### A target effective hole mass among crystals that contain tin

Among 10 crystals that contain tin, we look for one whose effective hole mass is 0.5 mₑ, to within 0.1 mₑ. Each candidate is calculated in turn with GLLB-SC, using GPAW 26.7.0. All crystal structures were first relaxed with a different method, namely PBE, and then used in these calculations.

The following table gives, for each candidate, the minimum direct gap obtained in earlier calculations.

\begin{tabular}{lrr}
\hline
candidate & structure & minimum direct gap (eV) \\
\hline
HfSnO4 & P-42\_1m & 4.740 \\
GeSnO4 & P-42\_1m & 2.458 \\
Li2ZnSnSe4 & I-4 & 2.759 \\
SnPbTeS & R3m & 0.715 \\
Si4Ge5Sn & Cm & 0.865 \\
Na2SrSnO4 & P-6m2 & 2.455 \\
SnO2 & P4\_2/mnm & 2.594 \\
HfSnO4 & Cmmm & 4.561 \\
BaAg2SnS4 & I222 & 2.015 \\
GeSnS2 & R3m & 0.566 \\
\hline
\end{tabular}

In earlier results for crystals that contain tin, the crystals whose minimum direct gap is larger mostly have an effective hole mass that is larger. This trend guides the choice.

First we calculate HfSnO4 (P-42_1m), which gives 1.5 mₑ.

This is too high, so the next candidate should have a smaller minimum direct gap: Li2ZnSnSe4, with a minimum direct gap of 2.759 eV. It gives 0.5 mₑ.

Since the result is within the tolerance, the search has found its crystal.